Setting share of As replaced by P to obtain a target mean nearest-neighbour distance for AlGa3In2As6 (C2)

For AlGa3In2As6 (C2), the share of As replaced by P was sought at which the mean nearest-neighbour distance equalled 2.428 Å to within 0.004 Å. The runs used PBE in VASP. Only the settings 0, 16.7, 50, 83.3 and 100 % were available for the runs.

Starting at 100 %, the calculated value was 2.419 Å.

A value that was too low came from the first run, which had used the setting at the end of the range. The search therefore continued with 83.3 % on the only side left, and this run gave 2.428 Å. This was within the tolerance of the target, and the search ended after two runs.